**Matching a wanted maximum zone-centre phonon frequency without LO shift within crystals that contain calcium**

Out of 11 crystals that contain calcium, which has a maximum zone-centre phonon frequency without LO shift of 770 cm⁻¹, within 20 cm⁻¹? I computed candidates one after another with SevenNet-l3i5 in SevenNet.

Earlier calculations give the volume per atom of each candidate:

```
candidate   structure  volume per atom (Å³)
BaCaRuBO6       F-43m                  11.0
CaZn3O4         P-43m                  13.6
CaRuO3         I4/mcm                  11.8
CaPb2TeO6       Fm-3m                  14.7
BaCaInRuO6      F-43m                  13.8
Ca3Hg2         P4/mbm                  30.9
CaBe2CS          P3m1                  13.1
BaCaPb2O6      P4/mmm                  15.9
Ca2In2O5         Pmm2                  16.1
CaLaPd4As4       C2/m                  19.7
CaPd2As2       I4/mmm                  19.5
```

Earlier results for crystals that contain calcium show that a larger volume per atom mostly goes with a lower maximum zone-centre phonon frequency without LO shift, which guides the choice here.

I started with CaPb2TeO6. Its maximum zone-centre phonon frequency without LO shift comes out as 738 cm⁻¹. Too low. A smaller volume per atom should help, so the next candidate is BaCaInRuO6, with a volume per atom of 13.8 Å³. It gives 777 cm⁻¹. It matches 770 cm⁻¹, which ends the search after two runs.